**CoNi2Pd3 (Amm2): finding the biaxial strain in the (001) plane that gives a chosen volume per atom**

Goal: find the biaxial strain in the (001) plane at which CoNi2Pd3 (Amm2) has a volume per atom of 12.88 Å³ (±0.02 Å³). All runs used PBEsol in VASP. Runs are only available at 0, +1, +2 and +3 %.

Starting at 0 %: 12.74 Å³. Since stretching a crystal usually gives it more volume and the value so far is too low, +2 % is the next setting to try. It gives 13.01 Å³. Drawing a straight line through the last two results gives about +1.0 %. At +1 %, the closest setting, the result is 12.87 Å³. Close enough to 12.88 Å³, so that ends the search after three runs.

For reference, here are all the runs in the order they were made.

```
strain (%)  volume per atom (Å³)
0                          12.74
2                          13.01
1                          12.87
```